A crystal with a set band gap among crystals that contain indium

The aim is to find, among 11 crystals that contain indium, one with a band gap of 4.612 eV, within 0.100 eV. Candidates are calculated one by one with HSE06@PBE in GPAW 26.7.0. Before these calculations, all structures had been relaxed with PBEsol.

The table lists the known mean atomic mass of each candidate.

```
candidate            mean atomic mass (u)
Al2InAs3 (P3m1)                     65.59
Al4InN5 (R-3m)                      29.28
CsRbLiInCl6 (F-43m)                 55.28
Ga2InN3 (I-4m2)                     49.38
AlGa2In3P6 (C2)                     58.06
YAl2Ga2InP6 (Cm)                    48.58
Al2GaIn2Sb5 (Imm2)                  96.21
Al5In3O12 (P1)                      33.57
AlIn3P4 (R3m)                       61.92
AlGaIn3As5 (Cm)                     81.58
Al5InAg6O12 (P-31m)                 45.37
```

In earlier results for crystals that contain indium, those with a higher mean atomic mass mostly have a smaller band gap. The choice of candidate follows this trend.

The search starts with AlIn3P4, which gives 1.801 eV. Below the target. Next is Al5In3O12, whose mean atomic mass is lower at 33.57 u, giving 4.563 eV. That matches the target of 4.612 eV, so this is the crystal sought. The search ends after two runs.